## Static permittivity as a selection criterion for crystals that contain zinc

Among 10 crystals that contain zinc, one is sought whose static permittivity lies within 0.30 of 17.63. The static permittivity is obtained candidate by candidate from PBE+D3(BJ) calculations in VASP 6.6.1. The table below lists the band gap for each candidate, taken from earlier calculations.

```
candidate         structure  band gap (eV)
ZnCdCl4                P2/m            3.7
ZnPb3O4                P4mm            1.6
MgZnH4O4               P2/m            3.1
ZnSn3O4                Amm2            0.7
ZnSe            zinc blende            1.3
MgZnO2                 Pmma            1.5
ZnSn5O6                  Pm            0.6
ZnGeBr6                  R3            1.3
RbZnF3     cubic perovskite            3.7
ZnCl2                  R-3m            4.2
```

Within crystals that contain zinc, earlier work shows that a lower static permittivity is mostly found together with a larger band gap, and candidates are chosen accordingly.

The first candidate is ZnGeBr6, with a static permittivity of 9.68. With the result below the target, ZnSn5O6 follows, having a band gap of 0.6 eV, which is smaller. Its result is 17.46. This crystal meets the target within the tolerance and is the one sought, found after two runs.